# Uniaxial stress of Si5Ge (P3m1) as a function of strain along [11-20] under uniaxial stress

Task: find the strain along [11-20] under uniaxial stress that brings the uniaxial stress of Si5Ge (P3m1) to 3.947 GPa (tolerance 0.400 GPa). Method: r2SCAN, program: GPAW 26.7.0. Only the following settings are available for calculation: -2.4, -1.2, +1.2 and +2.4 %.

Starting at +1.2 % gives 2.060 GPa. The value so far is too low. Since more stretching needs more tensile stress, the next run uses +2.4 %. It gives 4.013 GPa. The deviation from the target 3.947 GPa is within the tolerance. The search ends here.